**Determination of the share of Pb replaced by Cd at which PbBr2 (single layer) attains a target mean nearest-neighbour distance**

The share of Pb replaced by Cd at which the mean nearest-neighbour distance of PbBr2 (single layer) reaches 2.86 Å, within 0.01 Å, was sought by calculations at the r2SCAN level with the unnamed plane-wave code. No runs can be carried out except at 0, 33.3, 66.7 and 100 %.

The first run, at 66.7 %, gave 2.83 Å. The first value lies below the target. To establish which way to proceed, a second run was carried out at 100 %. The result was 2.79 Å. According to a straight line through the last two runs, the target lies at about 42 %. The closest setting available, 33.3 %, gave 2.86 Å. This lies within the tolerance, and the search is ended.